**Finding a crystal with a given effective hole mass among crystals of space group P-3m1**

Below, 11 crystals of space group P-3m1 are examined one at a time until one has an effective hole mass within 0.06 mₑ of 0.86 mₑ. Each effective hole mass is calculated with revTPSS in VASP. For each candidate, the minimum direct gap from earlier calculations is as follows.

| candidate | minimum direct gap (eV) |
|---|---|
| LaAl2BiO6 | 2.53 |
| Bi2O3 | 1.50 |
| CaZn2As2 | 0.61 |
| LaYAl2O6 | 3.69 |
| LaLuAl2O6 | 3.75 |
| As2O3 | 1.56 |
| Mg3SO2 | 0.50 |
| CaZn2N2 | 0.65 |
| CaZn2P2 | 1.16 |
| Mg3As2 | 1.15 |
| Mg2ZnO3 | 3.16 |

For crystals of space group P-3m1, earlier results suggest that a larger minimum direct gap usually comes with a larger effective hole mass, and the search follows this.

1. We start with CaZn2N2. Its effective hole mass is 0.24 mₑ.
2. Since the value falls short of the target, As2O3 was taken next because of its larger minimum direct gap of 1.56 eV. The result is 0.83 mₑ.

This crystal meets the target of 0.86 mₑ, and the search stops after two runs.